## Finding the pressure at which WSi2 (I4/mmm) reaches a target mean nearest-neighbour distance

We sought the pressure at which the mean nearest-neighbour distance of WSi2 (I4/mmm) reaches 2.582 Å, within 0.002 Å, using r2SCAN calculations in GPAW. Within this study, runs can be made at 0, 5, 10 and 15 GPa and at no other setting.

Our initial setting of 0 GPa gives 2.595 Å. At this stage the result was too high. It is known that pressure usually brings the atoms closer together, so 10 GPa was chosen next, giving 2.571 Å.

Linear estimation from the last two results places the target near 5.4 GPa, so we ran 5 GPa, which yields 2.582 Å. This lies within the tolerance, and the search for 2.582 Å ended after three runs.